Among 14 crystals of four elements, which reaches a formation energy of −0.534 eV/atom to within 0.100 eV/atom? SIESTA calculations with revPBE, one candidate at a time, will tell. The mean atomic mass of each candidate is already known:

| candidate | mean atomic mass (u) |
|---|---|
| Na2LiNbO4 (P-6m2) | 26.2 |
| La2YAlO6 (Amm2) | 49.0 |
| Mg3ZnCd2O6 (C2/m) | 38.3 |
| GeSnSb4Te8 (P2/m) | 121.4 |
| Ba2ZrSnO6 (P4/mmm) | 58.1 |
| Zn5Te2Se2S (R3m) | 77.2 |
| Sr2ZrSnO6 (P4/mmm) | 48.1 |
| Hg5Te2Se2S (R3m) | 144.8 |
| BaSrRu2O6 (Imm2) | 52.3 |
| Ba2HfTiO6 (Fm-3m) | 59.7 |
| ZrHfTi6N8 (Amm2) | 41.8 |
| Ta3V2CrC6 (P-6) | 64.1 |
| Cd5Te2Se2S (R3m) | 100.7 |
| SrCaRu2O6 (Imm2) | 42.6 |

Earlier results for crystals of four elements show that those with a higher mean atomic mass mostly have a higher formation energy. This guides the choice of candidates.

1. First run: Ba2ZrSnO6, giving −2.644 eV/atom.
2. Too low, so next comes a crystal with a higher mean atomic mass: GeSnSb4Te8, at 121.4 u. It gives −0.036 eV/atom.
3. A straight line through the last two results puts the target at a mean atomic mass of about 109.3 u. Nearest among the rest is Cd5Te2Se2S (100.7 u), which gives −0.521 eV/atom.

It meets the target −0.534 eV/atom, and the search ends with this crystal.